**Screening point defects in crystals that contain silicon by maximum gap near the Fermi level**

I look for a maximum gap near the Fermi level of 0.517 eV, within 0.080 eV, among 11 point defects in crystals that contain silicon. The calculations are done with r2SCAN in GPAW, one crystal at a time.

From earlier calculations I already know the distance to the site's neighbours of each candidate:

```
candidate     crystal structure                      defect  mean distance to neighbours (Å)
SiGeN2O                    P2_1                      25% As                            2.337
Al2SiO5                    Pnma  Ge-doped, cell of 32 atoms                            1.744
Ru4Si3Ge                     R3  As-doped, cell of 32 atoms                            2.764
SiGe6                      R-3m  Sb-doped, cell of 42 atoms                            2.634
Si3Ge3N8                     R3   C-doped, cell of 28 atoms                            1.871
Si5SnC6                      Cm  Sb-doped, cell of 24 atoms                            2.075
Si5Ge                    Cmc2_1                       25% P                            2.339
Si3Ge2Sn                   P3m1  Sb-doped, cell of 24 atoms                            2.606
Si7Ge                     P-43m  As-doped, cell of 32 atoms                            2.431
Si2GeSn                     R3m  Ga-doped, cell of 28 atoms                            2.409
Mg4Si2GeSnN8                 P1  Sb-doped, cell of 32 atoms                            2.073
```

Among point defects in crystals that contain silicon, a larger distance to the site's neighbours has mostly gone with a smaller maximum gap near the Fermi level in earlier results, so I let that steer the search. For SiGeN2O with 25% As, the first candidate, I find 1.917 eV. Since the value lies above the target, I choose a crystal with a larger distance to the site's neighbours. This is Sb-doped Si3Ge2Sn (2.606 Å), which gives 0.524 eV. That meets the target 0.517 eV within the tolerance, so the search ends with this crystal.